The aim is to find the strain along the line at right angles to a shortest lattice vector under uniaxial stress at which GeBi2Te2S2 (single layer) has a band gap of 0.654 eV, within 0.007 eV. Each run is a PBEsol calculation in the unnamed plane-wave code. Runs are possible at 0, +0.8, +1.6 and +3.2 % only.

The first run, at 0 %, gives 0.790 eV.

The value from the first run, taken at a range limit, exceeds the target. The search continues on the one open side with +1.6 %, which gives 0.726 eV.

The last two results, joined by a straight line, reach the target at about +3.40 %. At +3.2 %, the nearest available setting, the result is 0.654 eV.

+3.2 % is the answer, with a result of 0.654 eV.